### Share of N replaced by S as a control parameter for the distance to the site's neighbours of Zr2HfTi3N6 (Cm)

At which share of N replaced by S does the distance to the site's neighbours of Zr2HfTi3N6 (Cm) reach 2.189 Å, within 0.010 Å? This section answers the question with PBEsol calculations in the unnamed plane-wave code. Calculations are available only at 0, 4.17, 8.33 and 16.67 %.

At 16.67 %, the starting point, the value is 2.460 Å. A value that is too high at the extreme setting of the range leaves only one direction open. The search continued with 8.33 % and obtained 2.403 Å. The last step went in the right direction but not far enough, so the next run is made further on, at 4.17 %. It gives 2.398 Å. This moved toward the target without reaching it. Continuing in the same direction to 0 % gives 2.191 Å. This lies within the tolerance, and the search ends after four runs.